### Screening crystals that contain germanium for a target minimum direct gap

Among 13 crystals that contain germanium, one with a minimum direct gap of 5.7 eV, within 0.2 eV, is sought. Calculations with PBE0@PBE in GPAW 26.7.0 are run one candidate at a time. The crystal structures were relaxed beforehand with another method, PBEsol. All candidates have a known mean atomic mass. The table gives these values.

| candidate | structure | mean atomic mass (u) |
|---|---|---|
| ZnGeP2 | I-42d | 50.0 |
| Rb2GeSe3 | C2/m | 80.1 |
| Mg4SiGeO8 | P3m1 | 23.3 |
| Si3Ge | R3m | 39.2 |
| ZrGePb2O6 | Amm2 | 67.4 |
| Cd4SiGeO8 | P3m1 | 48.5 |
| GeS2 | I-42d | 45.6 |
| GeC3O8 | C2 | 19.7 |
| Si9Ge7 | Pm | 47.6 |
| Si2GeC | I-42d | 35.2 |
| SiGeO4 | Pmn2_1 | 27.5 |
| GeC2O6 | C222 | 21.4 |
| Si2GeN4 | Cc | 26.4 |

We choose candidates using a trend in earlier results for crystals that contain germanium. In these, the minimum direct gap is mostly smaller when the mean atomic mass is higher.

First, Si3Ge is calculated. The result is 2.4 eV. Since the value is too low, we move to a lower mean atomic mass. The candidate is GeC3O8 (19.7 u), which gives 7.1 eV. A straight line through the last two results puts the target at a mean atomic mass of about 25.5 u. Of the candidates left, Si2GeN4 comes nearest, with 26.4 u. It gives 5.8 eV. This crystal is the one we looked for. The search ends here.